The study seeks the share of K replaced by Cs at which KBr (rock salt) has a transverse speed of sound of 1.530 km/s, within 0.020 km/s. We run PBEsol in VASP to find it. Runs are available at 0, 25, 50, 75 and 100 % and at no other setting.

Our first run uses 100 % and returns 1.232 km/s. With the first run at an end setting already too low, the search continues in the one direction left open. It tries 75 % and obtains 1.301 km/s.

Still short of the target, we push on in the same direction to 25 %, which gives 1.524 km/s. This is within the tolerance, so the search ends.

The next table gives each run from the description above in its original order.

```
share replaced (%)  transverse speed of sound (km/s)
100                                            1.232
75                                             1.301
25                                             1.524
```